At which biaxial strain in the (001) plane does the volume per atom of Zr2ZnAl2Ni (C2/m) reach 16.15 Å³, give or take 0.03 Å³? Calculations with PBEsol in VASP 6.6.1 can answer that. The choice is limited to the settings that can actually be calculated, namely -3, -2, -1 and 0 %.

A first calculation at 0 % yields 16.48 Å³. The value so far is too high. Since stretching a crystal usually gives it more volume, the next setting to try is −2 %, which gives 16.13 Å³. With this result inside the tolerance, the search is complete after two runs.